The question is which of 11 crystals that contain thallium reaches a mean nearest-neighbour distance of 2.6796 Å, give or take 0.0700 Å. Each candidate gets its own PBE calculation in VASP 6.6.1.

For guidance, this is the known mean atomic mass of each candidate:

```
candidate              mean atomic mass (u)
GaTlAsP (Pmm2)                           95
MnTlO3 (R3c)                             61
Y3ZnTlAs2P2 (Cmm2)                       83
CsTlI2 (P-3m1)                          148
CsTlAs2F12 (P-1)                         45
InTl2SbS4 (P-42c)                        97
Li4Tl2CS (R-3m)                          60
Cs2MnTlF6 (Fm-3m)                        64
YTlGe (Cmcm)                            122
Ba4TlCdSn2 (R-3m)                       138
ScTlGe (half-Heusler)                   107
```

Looking at earlier results for crystals that contain thallium, we see that a higher mean atomic mass usually comes with a larger mean nearest-neighbour distance. That tells us where to look.

We start with CsTlI2, and its mean nearest-neighbour distance comes out at 3.6854 Å. The value being too high, the search turns to Y3ZnTlAs2P2, which has a lower mean atomic mass (83 u). Its calculated value is 2.6651 Å. That's within the tolerance of the target, so we have found our crystal.